Choosing from films that contain aluminium by ionisation energy

I looked for a crystal among 13 films that contain aluminium with an ionisation energy of 5.29 eV within 0.08 eV, calculating one candidate at a time with PBE in GPAW. Structure relaxation was done earlier, with PBEsol. Previous calculations provide the band gap for all candidates, as follows:

| candidate | crystal structure | film | band gap (eV) |
|---|---|---|---|
| TaAlO4(010) | Pbcn | 5.6 Å | 4.349 |
| AlGaO3(100) | C2/m | 11.8 Å | 3.308 |
| ScAlGa2O6(100) | – | 12 Å, Sc at the surface | 3.571 |
| Al2GaAs2P(11-20) | P3m1 | 4.0 Å | 1.888 |
| Al4GaAs5(100) | Imm2 | 8.0 Å | 1.131 |
| AlGa2SbP2(11-20) | P3m1 | 8.0 Å | 0.905 |
| Al2O3(0001) | – | 9 Å, Al at the surface | 4.850 |
| Al2In3As2P3(010) | Cm | 8.2 Å | 1.310 |
| AlBN2(11-20) | – | 7 Å, Al at the surface | 2.455 |
| Al2GaInN4(010) | – | 12 Å, Ga at the surface | 1.364 |
| Al2GaAsP2(100) | Imm2 | 11.7 Å | 1.126 |
| AlP(110) | zinc blende | 3.9 Å | 2.290 |
| Al2AsP(11-20) | R3m | 7.9 Å | 1.220 |

For films that contain aluminium, earlier results show a higher ionisation energy mostly in those with a larger band gap. The search follows this.

The first candidate is ScAlGa2O6(100), with an ionisation energy of 6.53 eV.

Too high. I moved to a smaller band gap with Al2GaInN4(010) (1.364 eV), which gives 5.50 eV.

The linear estimate from the last two results is a band gap of about 0.914 eV. The closest remaining candidate is AlGa2SbP2(11-20), at 0.905 eV, giving 5.02 eV.

A linear estimate through the last two results puts the band gap at about 1.163 eV. The nearest remaining crystal, Al4GaAs5(100) at 1.131 eV, gives 5.28 eV.

This crystal is the one being sought, so the search ends after four runs.